**Crystals of space group Pm: identification of a crystal with a specified mean nearest-neighbour distance**

The search covers 9 crystals of space group Pm, with the aim of finding a mean nearest-neighbour distance of 2.29 Å (tolerance 0.02 Å). Candidates were calculated one after another with PET-OMat-S in UPET 0.3.1.

Each candidate is listed below with its mean atomic mass, which was available before the search.

| candidate | mean atomic mass (u) |
|---|---|
| Mg2Hg2TeSe2S | 95.9 |
| TiNiW2Ge8 | 87.9 |
| AlGa6InN8 | 42.0 |
| Ge3PbTe2SeS | 98.9 |
| Si3Ge8C | 56.4 |
| Fe2Ni3Pd3 | 75.9 |
| PdIr3Ge4 | 121.7 |
| AlIn3SbN3 | 66.9 |
| Ni3PdPt4Si8 | 80.5 |

For crystals of space group Pm, earlier results indicate that the mean nearest-neighbour distance tends to be larger when the mean atomic mass is higher. This was used to select the next candidate.

First, Ni3PdPt4Si8 was calculated. The result is 2.37 Å. To lower the result, a candidate with a lower mean atomic mass was selected: Fe2Ni3Pd3, with 75.9 u. It gives 2.54 Å. Fe2Ni3Pd3 moved the result away from the target. The mean atomic mass thus does not fully govern the outcome, and the search was continued. Since the value exceeds the target, Si3Ge8C was taken next because of its lower mean atomic mass of 56.4 u. The result is 2.29 Å. This crystal meets the criterion, and the search stops here.